We have 10 crystals that contain indium and want one with a Young's modulus of 65 GPa, allowing 5 GPa. Calculations with PBEsol in the unnamed code are made for one candidate at a time.

Below is the formation energy of each candidate, taken from earlier calculations.

| candidate | structure | formation energy (eV/atom) |
|---|---|---|
| GaIn2AsP2 | Cm | -0.235 |
| In6Sb2AsP3 | P3m1 | -0.114 |
| Sc2GaIn2N5 | R3m | -0.758 |
| InNi6Sn | P-6m2 | -0.163 |
| BeInN | P2_1/c | -0.408 |
| Ga3In2Sb5 | R3m | -0.082 |
| ZnIn2SnO6 | R3 | -1.601 |
| Y3ScGa4In4N12 | P3m1 | -0.555 |
| AlGaIn2AsP3 | Cm | -0.316 |
| GaIn4Sb2P3 | Imm2 | -0.128 |

Earlier results for crystals that contain indium show that those with a higher formation energy mostly have a lower Young's modulus. We use this to guide the choice.

The search opens with GaIn2AsP2. Its Young's modulus is 89 GPa.

Too high, then, and so the next candidate should have a higher formation energy. We take Ga3In2Sb5 (-0.082 eV/atom) and find 63 GPa.

This value is within the tolerance, so this crystal is the one we wanted.